Which of the crystals of four elements reaches the target volume per atom

Which of 10 crystals of four elements reaches a volume per atom of 30.19 Å³ within 0.70 Å³? We answer this by calculating each candidate in turn with PET-OMAD-S in UPET 0.3.1. The known mean atomic mass of all candidates appears in the table below.

```
candidate    structure  mean atomic mass (u)
AlGa3As2P2          Pm                  56.0
AlInCu2Se4         I-4                  73.1
Sc2Al3Ga3N8         Pm                  30.8
Al4InSb2As3        R3m                  69.1
Zr2SiGeTe8        Pmmm                 108.7
YSc2In2N5          R3m                  47.8
Sr2CaMoO6        Fm-3m                  40.7
RbLaAl2As2          Pm                  71.4
HfFe2MoSb2         R3m                 104.9
Al2Ga3Sb4As         Cm                  82.5
```

Earlier work on crystals of four elements shows the volume per atom mostly rising together with the mean atomic mass, so candidates with a higher mean atomic mass are expected to have a larger volume per atom.

1. The search starts with AlInCu2Se4 and yields 22.66 Å³.
2. The value falls short, so we move to HfFe2MoSb2, with a higher mean atomic mass of 104.9 u. It returns 17.21 Å³.
3. Against expectation from the mean atomic mass, the value for HfFe2MoSb2 lies further from the target. We carry on with the search. Since the value lies below the target, we choose a higher mean atomic mass and calculate Zr2SiGeTe8 (108.7 u), which gives 30.39 Å³.

Zr2SiGeTe8 yields 30.39 Å³ and so meets the target. The search takes three runs.